### Looking for a target density among crystals of space group I4/mmm

The goal: among 11 crystals of space group I4/mmm, find a density of 6.6 g/cm³. Within 0.2 g/cm³ is fine. The density comes from PBE, run in VASP 6.6.1, candidate by candidate.

For each candidate we already know the mean atomic mass. Here it is:

```
candidate  mean atomic mass (u)
BaBe3                      41.1
SiS3                       31.1
Lu4ZrO                    134.5
MgSc2C2                    27.6
SrW3                      159.8
Ca3W                       76.0
CuSn2                     100.3
Cs3N                      103.2
HgS2                       88.2
Mg3Sn2N2                   48.3
RuS2                       55.1
```

We look at earlier results for crystals of space group I4/mmm. Those with a higher mean atomic mass mostly show a higher density. So we choose with that in mind. For Ca3W, the density is 4.5 g/cm³. That's our starting point. Too low. So next we want a higher mean atomic mass. That's CuSn2, at 100.3 u. It gives 7.5 g/cm³. A linear estimate from the last two results says: mean atomic mass near 93.0 u. The nearest candidate left is HgS2, with 88.2 u. Result: 6.1 g/cm³. That was three runs in total. Put the results next to the search rule and we get a window for the mean atomic mass, from 88.2 u to 100.3 u. None of the untried crystals fits in that window. The nearest value we saw was for HgS2: 6.1 g/cm³.